This part looks for the pressure that gives K5ICl4 (R-3m) a mean nearest-neighbour distance of 3.1156 Å, within 0.0080 Å. All runs use PBEsol in VASP. We can only run the calculation at 0, 1, 2 and 4 GPa.

To begin with, we calculate at 0 GPa and get 3.1747 Å.

So far the result is too high. We know that pressure usually brings the atoms closer together, and that points the search toward 1 GPa. The run with 1 GPa gave 3.1197 Å.

That is inside the tolerance for a target of 3.1156 Å, so we stop after two runs.